The task is to identify, among 11 crystals that contain selenium, one with a band gap of 1.62 eV within 0.06 eV. Calculations with WC in GPAW 26.7.0 are carried out for one candidate at a time.

For each candidate, the formation energy has been determined in earlier calculations. These values are as follows.

| candidate | structure | formation energy (eV/atom) |
|---|---|---|
| Zn2SeS | Pmc2_1 | -0.7421 |
| Mg3HgSe2S2 | P3m1 | -1.0309 |
| CdCu2GeSe4 | I-42m | -0.3197 |
| TlCu2BSe4 | I-4 | -0.1403 |
| Zn6SeS5 | P3m1 | -0.7967 |
| Zn3CdSe3S | R3m | -0.6617 |
| Be3HgSe2S2 | P3m1 | -0.6834 |
| ZnCdSe2 | P-4m2 | -0.6061 |
| MgCdSeS | P3m1 | -0.9488 |
| HgPbSe | P4/nmm | -0.3297 |
| InCuSe2 | P-4m2 | -0.4112 |

Earlier results for crystals that contain selenium show that those with a higher formation energy mostly have a smaller band gap, and this guides the choice of candidates.

The search started from Be3HgSe2S2, for which the calculated band gap is 1.34 eV. The last result is too low, so a crystal with a lower formation energy was taken next: Zn6SeS5, with a formation energy of -0.7967 eV/atom. It gave 1.55 eV. The result lies below the target. Accordingly, MgCdSeS was selected, whose formation energy of -0.9488 eV/atom is lower. Its calculation yielded 1.59 eV. The result matches the target of 1.62 eV, so this is the crystal that was looked for.